At what pressure does TiH2 (I4/mmm) reach a change in volume per atom of -5.4 %, within 0.2 %? To find out, I run calculations with PBEsol in VASP. Runs are possible only at the following settings: 3, 6, 9 and 12 GPa.

The first run, at 6 GPa, gives -3.7 %. That is higher than wanted. A second run at 12 GPa, to find the direction, gives -6.8 %. Linearly, the last two runs point to about 9.3 GPa. The run at 9 GPa, as close as the settings allow, gives -5.3 %. With this result inside the tolerance, the search is complete after three runs.